The question here is at which share of Te replaced by S the transverse speed of sound of ZnCd2Te3 (C2) reaches 1.701 km/s, within 0.020 km/s. We answer it with PBEsol calculations in the unnamed plane-wave code. Calculations are possible at 0, 16.7, 50 and 83.3 %, and at no other settings.

We start at 16.7 % and get 1.741 km/s. This is too high. To find out which way the value moves, we make a second run at 83.3 % and get 2.046 km/s.

We reverse the direction of the search and run at 0 %. There the value is 1.698 km/s. Since the value is within the tolerance, the workflow stops at this point.

The table below lists every run described above, in the order they were carried out.

```json
[
  {"share replaced (%)": 16.7, "transverse speed of sound (km/s)": 1.741},
  {"share replaced (%)": 83.3, "transverse speed of sound (km/s)": 2.046},
  {"share replaced (%)": 0, "transverse speed of sound (km/s)": 1.698}
]
```